# HfGa5Co (P4/mmm): biaxial strain in the (001) plane needed for a chosen volume per atom

This search looks for the biaxial strain in the (001) plane that brings the volume per atom of HfGa5Co (P4/mmm) to 16.451 Å³, within 0.020 Å³, using PBE in GPAW. We can run at -0.5, 0, +0.5 and +1 %, nothing in between.

A first calculation at 0 % yields 16.343 Å³. Current result too low, and stretching a crystal usually gives it more volume, so the search moves to +0.5 %. Result: 16.446 Å³. Close enough to 16.451 Å³, and the search stops here.